For InTe (C2/m), the question is which biaxial strain in the (001) plane gives an in-plane stress of 0.702 GPa within 0.090 GPa. Each run is a PBE+D3(BJ) calculation in VASP. Calculations are available only at -1.5, -0.75, +0.75 and +1.5 %.

The search begins at +1.5 % with a result of 0.885 GPa. So far the value is too high. It is known that more stretching needs more tensile stress. Accordingly -0.75 % is tried next and yields -0.443 GPa. The target lies between the results at -0.75 % and +1.5 %, so +0.75 % is next. It gives 0.422 GPa. Settings +0.75 % and +1.5 % are adjacent and their results enclose the target of 0.702 GPa. Neither lies within the tolerance, so the search ends without a match. The nearest result is 0.885 GPa, from +1.5 %. Interpolating linearly gives about +1.20 %.

The table below gives every run in the order it was made.

\begin{tabular}{lr}
\hline
strain (\%) & in-plane stress (GPa) \\
\hline
1.5 & 0.885 \\
-0.75 & -0.443 \\
0.75 & 0.422 \\
\hline
\end{tabular}